Calculations with PBE, run in the unnamed plane-wave code, are used to find the thickness of a film with (110) faces that brings the ionisation energy of CaMgGe (half-Heusler) to 3.650 eV, allowing 0.002 eV either way. The choice is limited, as the calculations can be carried out only at 4.8, 9.6, 14.4 and 19.2 Å.

A first calculation at 19.2 Å comes out at 3.655 eV. The search began at an extreme setting, and the result came out too high. That leaves settings on one side only. Trying 9.6 Å next gives 3.619 eV.

With the target caught between the runs at 9.6 Å and 19.2 Å, the natural next step is 14.4 Å, between the two, which yields 3.651 eV. The result is within the tolerance, so the search finishes after three runs.